At which biaxial strain in the (110) plane does the volume per atom of InAs (zinc blende) reach 28.129 Å³, to within 0.030 Å³? Calculations with revTPSS in VASP answer the question. The available runs cover -1.5, -1, -0.5 and 0 % and nothing in between.

Starting from -1 %, the calculation gives 28.308 Å³. The value so far is too high. Since stretching a crystal usually gives it more volume, the next setting to try is -1.5 %, which gives 28.136 Å³. This lies close enough to the target to end the search.